Data for ZrO2 (Pca2_1): strain normal to the plane against biaxial strain in the (001) plane

For ZrO2 (Pca2_1), the biaxial strain in the (001) plane is to be found at which the strain normal to the plane equals -1.260 % to within 0.100 %. The question is answered by calculations with PBEsol, using Quantum ESPRESSO. No settings other than -2, -1, +1 and +2 % were considered in the calculations.

A first run is made at +1 %. It gives -0.645 %. The next run used +2 %, which gave -1.223 %. This setting was chosen on the side indicated by physics, since a crystal that is stretched in a plane usually gets thinner across it and the preceding value was too high. This value lies within the tolerance, so the search was concluded after two runs.